On the share of Hf replaced by Zr required for a prescribed band gap of BaSrHf2O6 (P4/mmm)

At which share of Hf replaced by Zr does the band gap of BaSrHf2O6 (P4/mmm) attain 3.106 eV, within a tolerance of 0.020 eV? This question is addressed by LDA calculations in SIESTA. All calculations were performed on structures previously relaxed at the PBEsol level. Runs could be performed exclusively at 0, 25, 50, 75 and 100 %, and no intermediate settings were considered.

We begin at 75 %, which gives 3.173 eV. The result exceeds the target. As the direction of the dependence is not yet known, a further run at 25 % is performed, yielding 3.360 eV.

A linear estimate based on the last two runs places the target near 93 %. The closest available setting is 100 %, which yields 3.100 eV. With this result inside the tolerance, the search is complete after three runs in total.